The aim is to find the strain along [11-20] under uniaxial stress at which the minimum direct gap of LiNbO2 (P6_3/mmc) reaches 1.846 eV, within 0.010 eV. Calculations with MS0 in VASP are used. Only the settings -3, -2, -1 and 0 % are accessible to the calculations.

We start at 0 % and obtain 1.890 eV. With the value of the first run too high at the extreme setting, the search can proceed in one direction only. It continues with −2 %, giving 1.752 eV. A straight line through the last two runs reaches the target at about −0.6 %. The nearest available setting, −1 %, gives 1.819 eV. Settings −1 % and 0 % are neighbours, and their results lie on either side of the target, 1.846 eV. Neither is within tolerance, so no setting qualifies. The closest result is 1.819 eV, for −1 %, and a straight line between the two reaches the target at about −0.6 %.